At which pressure does the maximum atomic spin moment of Mn3Ge (P6_3/mmc) reach 1.290 μB, within 0.009 μB? Calculations with PBEsol in FLEUR answer this. The available settings are limited to 0, 4, 8, 12 and 16 GPa.

The run at 4 GPa comes first and gives 1.371 μB. The value is above the target. To find the direction, a second run is made at 8 GPa, giving 1.328 μB. A linear estimate points to roughly 11.5 GPa, so the next run is at the nearest setting, 12 GPa. It gives 1.287 μB. This is within the tolerance. The search ends after three runs.